The volume per atom is sought at which the pressure of Be (diamond) comes to -4.1 GPa (tolerance 0.4 GPa). Method: r2SCAN in the unnamed code. The available settings are 13.196, 13.796, 14.396, 14.996, 15.596, 16.196 and 16.795 Å³, and no others.

The first run, at 13.196 Å³, gives 6.7 GPa. The value is too high. Since a smaller volume means a higher pressure, the next setting is 13.796 Å³, which gives 4.1 GPa. A linear estimate puts the target at about 15.69 Å³, so 15.596 Å³ is next and gives -1.6 GPa. A straight line through the last two runs reaches the target near 16.39 Å³. The nearest available setting, 16.196 Å³, gives -2.9 GPa. Drawing a straight line through the last two results gives roughly 16.75 Å³. The closest setting, 16.795 Å³, yields -4.0 GPa. The result is close enough to -4.1 GPa, so the search is complete after five runs.